### Target transverse speed of sound in crystals that contain lanthanum

Which of 12 crystals that contain lanthanum has a transverse speed of sound of 0.85 km/s, within 0.10 km/s? The transverse speed of sound is calculated with SevenNet-l3i5 in SevenNet, one candidate at a time.

The following table gives the mean atomic mass, known in advance, for all candidates:

| candidate | structure | mean atomic mass (u) |
|---|---|---|
| La2SeSO2 | Cmc2_1 | 70.14 |
| LaLuAl2O6 | Fm-3m | 46.38 |
| Ca3La3Pb2 | R-3m | 118.92 |
| La4SeS3O4 | Cm | 66.23 |
| LaAl2Cu3O6 | C2/m | 39.96 |
| La9Pd2Pt4 | P1 | 149.56 |
| La2TiPbO6 | R-3 | 62.89 |
| La2YAl3O9 | P-3m1 | 39.44 |
| KLaNb2O6 | P4/mmm | 45.98 |
| La2Mn2O7 | Fd-3m | 45.43 |
| La2TeSO2 | C2/m | 78.25 |
| LaTaSe2O2 | R-3m | 84.97 |

We rely on a trend seen in crystals that contain lanthanum. There, the transverse speed of sound is mostly lower when the mean atomic mass is higher. The trend applies only to crystals that contain lanthanum. The first candidate is LaLuAl2O6. Its transverse speed of sound comes out at 4.03 km/s. Since the result is too high, the next choice is La9Pd2Pt4, with a higher mean atomic mass of 149.56 u. The calculation gives 0.81 km/s. The result matches the target within the tolerance. The search ends with this crystal after two runs.